At what thickness of a film with (11-20) faces does TiSiC2 (P3m1) reach an electron affinity of 3.32 eV, to within 0.02 eV? Calculations with PBE in GPAW answer this. Any answer must be taken from the settings that can actually be run, which are 4.9, 6.5, 8.1 and 9.7 Å.

The first run, at 9.7 Å, gives 3.26 eV.

The first run used the setting at one end of the range, and its value came out too low. That leaves only the settings on one side, so 8.1 Å is tried next. It gives 3.32 eV.

The result lies within the tolerance, which ends the search after two runs.